**Selecting from crystals of space group P3m1 by density of states near the Fermi level**

This example searches 11 crystals of space group P3m1 for a density of states near the Fermi level of 0.63 states/eV per atom, within 0.02 states/eV per atom. Using VASP 6.6.1 with rev-vdW-DF2, we calculate the candidates one by one.

We start from the mean atomic mass, which is known for all candidates. It is listed here:

```
candidate   mean atomic mass (u)
NbWTeS3                       83
Al2CuSnS5                     44
SiPI                          62
VPtSe3S                       86
AlGaB2N4                      22
NbCrSe2S2                     61
ReSnTe3S                     120
CdSnPCl                       74
Nb2TeSeS2                     76
HfSi3Ge2C2                    54
Ga3InSbN3                     61
```

Earlier results for crystals of space group P3m1 show that those with a higher mean atomic mass mostly have a higher density of states near the Fermi level, and this guides the choice of candidates. Our first choice is NbWTeS3, and its density of states near the Fermi level turns out to be 0.48 states/eV per atom. As the value falls short of the target, a crystal with a higher mean atomic mass is chosen next. This is VPtSe3S, at 86 u, and the result is 0.48 states/eV per atom. That is too low, so the next candidate should have a higher mean atomic mass: ReSnTe3S, at 120 u. It gives 0.63 states/eV per atom. This matches the target within the tolerance, so this crystal is the one we were looking for.